This section looks for the strain along [001] under uniaxial stress that gives CsPbF3 (cubic perovskite) a uniaxial stress of 0.888 GPa, allowing a tolerance of 0.090 GPa. The calculations were carried out with PBEsol in SIESTA 5.4.2. Because the available runs cover just -1, -0.5, +0.5 and +1 %, the question can only be answered to the resolution of these settings.

The first run, at -0.5 %, gives -0.425 GPa. It is known that more stretching needs more tensile stress. As the result up to this point was too low, this pointed towards +1 %, which gave 0.882 GPa. This is close enough to 0.888 GPa to meet the tolerance, and so the search ended.